At what thickness of a film with (001) faces does the work function of TiTa2C3 (Immm) come to 4.032 eV, within 0.005 eV? This is settled by calculations with r2SCAN in VASP 6.6.1. All structures used here had previously been relaxed with PBE. No settings other than 4.7, 9.4, 14.1 and 18.8 Å were accessible to the calculations.

Starting at 9.4 Å, the result is 4.088 eV. The value exceeds the target, and the way to go is not yet known. A run at 4.7 Å gives 4.135 eV. The direction was wrong, so 14.1 Å, on the other side, is tried next. It gives 4.032 eV. The search thus ends after three runs, the target of 4.032 eV being met within the tolerance.